Using Quantum ESPRESSO 7.5 with LDA, candidates among 13 films that contain nitrogen are calculated one by one until one has an ionisation energy of 6.3 eV, within 0.1 eV. Each candidate already has a calculated mean nearest-neighbour distance. These are:

| candidate | crystal structure | film | mean nearest-neighbour distance (Å) |
|---|---|---|---|
| Sc2InN3(110) | I4/mmm | 6.7 Å | 2.1811 |
| KNO3(010) | Pnma | 5.3 Å | 1.5365 |
| AlGaInN3(001) | P2_1 | 14.6 Å | 1.9013 |
| P3N5(100) | Imm2 | 5.2 Å | 1.5684 |
| ScInN2(010) | Pmmn | 9.0 Å | 2.2117 |
| Sc3AlInN5(110) | I4mm | 8.8 Å | 2.0957 |
| ScGaN2(11-20) | R-3m | 6.2 Å | 1.9708 |
| Ga3AlN4(010) | Cm | 6.3 Å | 1.8372 |
| YScAlN3(11-20) | P3m1 | 7.9 Å | 2.0458 |
| GaInN2(11-20) | P3m1 | 8.3 Å | 1.9379 |
| Sc2AlN3(001) | Cmcm | 4.3 Å | 2.0328 |
| Y2Ga5In3N10(11-20) | – | 8 Å, Y at the surface | 1.9580 |
| Al4As3N(10-10) | – | 14 Å, N at the surface | 2.2358 |

Guide for the choice: in earlier results for films that contain nitrogen, a larger mean nearest-neighbour distance mostly comes with a lower ionisation energy.

First candidate: YScAlN3(11-20), with an ionisation energy of 3.4 eV. To bring the value up, KNO3(010) is chosen (mean nearest-neighbour distance 1.5365 Å, smaller). Result: 6.3 eV. That matches. Search done after two runs.